## Finding the biaxial strain in the (0001) plane that gives InSe (R3m) a chosen minimum direct gap

The question is at which biaxial strain in the (0001) plane the minimum direct gap of InSe (R3m) reaches 0.440 eV, within 0.020 eV. Calculations with SCAN in VASP answer it. The structures used here come from an earlier relaxation with PBE+D3(BJ). Each run must use one of the settings -0.75, 0, +0.75 and +1.5 %.

A first calculation at -0.75 % yields 0.734 eV. The opening run used the extreme setting at one end. Its value lay above the target. The remaining candidates all lie on one side of it. Of these, 0 % comes next. It yields 0.593 eV. By a linear estimate, the target lies near +0.81 %. The next run uses +0.75 %, which is nearest. It gives 0.451 eV. The result matches the target of 0.440 eV within the tolerance. The search stops after three runs.